# Screening crystals that contain zinc for a target band gap

We look among 12 crystals that contain zinc for one with a band gap of 1.6 eV, within 0.1 eV. Each candidate is calculated separately with AM05 in SIESTA 5.4.2. The crystal structures had been relaxed with r2SCAN before these calculations. As a guide we use the mean atomic mass, known for all candidates and listed below.

```
candidate      structure  mean atomic mass (u)
ZnSiCl6               P3                 38.27
LaZn2               Imma                 89.89
ZnWSe4              Pnc2                 94.18
ZnCdHg4Te3Se3         Cm                133.32
MgZn2O3           I4/mmm                 33.84
MnZn4Se5             R3m                 71.13
ZnPt3O6             Cmmm                 74.66
ZrZnSi             P-62m                 61.56
ZnSnO2             I-42d                 54.02
ZnHg5Te3Se3           Cm                140.67
CaZn2O3           I4/mmm                 36.47
ZnSiAsP               Cc                 49.84
```

What we know from crystals that contain zinc is that a higher mean atomic mass tends to come with a smaller band gap. The choice of candidates follows from this.

1. We start with CaZn2O3 and obtain 1.3 eV.
2. As the value falls short of the target, the next candidate is chosen with a lower mean atomic mass. This is MgZn2O3 (33.84 u), which yields 1.7 eV.

This is the crystal that meets the target of 1.6 eV, so the search is complete.